A search was made among 9 silicon vacancies for a defect formation energy of 2.7 eV, within 0.2 eV, with each candidate calculated in turn using PBEsol in GPAW. Earlier calculations had already provided the outward shift of the neighbours for each candidate, as shown below.

| candidate | crystal structure | defect | mean outward shift of neighbours (Å) |
|---|---|---|---|
| Si4GeSn3 | P-43m | Si vacancy, cell of 31 atoms | -0.314 |
| W2MoSi5Ge | Cm | Si vacancy (next to 3 Ge, 1 Mo, 2 Si and 4 W), cell of 26 atoms | -0.019 |
| Si6Ge3C | Cm | Si vacancy (site 5 of 6), cell of 29 atoms | -0.336 |
| Si15C | Amm2 | Si vacancy (site 8 of 11), cell of 31 atoms | 0.161 |
| Si7SnC8 | Cm | Si vacancy (site 5 of 7), cell of 31 atoms | 0.265 |
| SiGe2 | I4_1/amd | Si vacancy, cell of 29 atoms | -0.391 |
| Si2PbC3 | P3m1 | Si vacancy (site 1 of 4), cell of 35 atoms | -0.786 |
| Si3GeO8 | Cmmm | Si vacancy (site 2 of 2), cell of 23 atoms | 0.096 |
| SiGe | P-3m1 | Si vacancy (next to 3 Ge and 1 Si), −1.2% biaxial strain in the (0001) plane, cell of 31 atoms | -0.287 |

For silicon vacancies, previous results indicated that the outward shift of the neighbours and the defect formation energy mostly rose together, those with a larger outward shift of the neighbours having a higher defect formation energy. This informed the selection.

The Si vacancy in Si3GeO8 was calculated first, and its defect formation energy was found to be 14.1 eV. To lower the result, a candidate with a smaller outward shift of the neighbours was selected, namely the Si vacancy in Si2PbC3 (-0.786 Å). It gave 2.4 eV. As the value fell short of the target, the next candidate was the Si vacancy in SiGe2, whose outward shift of the neighbours was larger at -0.391 Å. The result was 2.6 eV. With this result the search was complete, as the crystal met the target.